Finding the pressure that gives Al2Ni5Pt (R-3m) a chosen lattice parameter a

The question is at which pressure the lattice parameter a of Al2Ni5Pt (R-3m) reaches 4.052 Å. A tolerance of 0.002 Å is allowed. Calculations with PBE in VASP answer it. We can run the calculation at 0, 2, 4 and 6 GPa, and at no other setting.

The first run is at 6 GPa. It gives 4.040 Å.

The value so far is too low. We know that pressure usually shortens the lattice parameters. The next setting is therefore 4 GPa. It gives 4.053 Å.

The result is close enough to 4.052 Å. No further run is needed.

Between the runs, the value would be exactly 4.052 Å near 4.15 GPa.